**Finding the share of S replaced by Te that gives NbW3Se4S4 (single layer) its target formation energy**

This part of the work searches over share of S replaced by Te for NbW3Se4S4 (single layer) until its formation energy matches −0.604 eV/atom to within 0.020 eV/atom, using r2SCAN calculations in VASP 6.6.1. Only 0, 25, 50, 75 and 100 % are open to us as settings for the runs.

First up is the run at 0 %, which gives −0.821 eV/atom.

A value that is too low from the very end of the range narrows things down to one side. Our next run therefore used 50 %, and it returned −0.606 eV/atom.

This is close enough to the target of −0.604 eV/atom, and we stop after two runs.